Sought is the biaxial strain in the (001) plane at which MgSiO3 (Cmcm) has a band gap of 6.39 eV, within 0.03 eV. Calculations with r2SCAN in VASP 6.6.1 are used. Results can be obtained at -3, -2, -1 and 0 % and at no intermediate or additional settings.

The first run, at 0 %, gives 6.02 eV.
With the end of the range already tried and found too low, the remaining settings all lay on one side. Of these, -1 % was chosen next. It gave 6.22 eV.
Linear estimation from the last two runs gives about -1.8 %. The run is made at -2 %, the closest available, with the result 6.40 eV.
This result lies within the tolerance of the target value, so no further runs were made.

Listed below are all of the runs mentioned, in the order in which they were performed.

| strain (%) | band gap (eV) |
|---|---|
| 0 | 6.02 |
| -1 | 6.22 |
| -2 | 6.40 |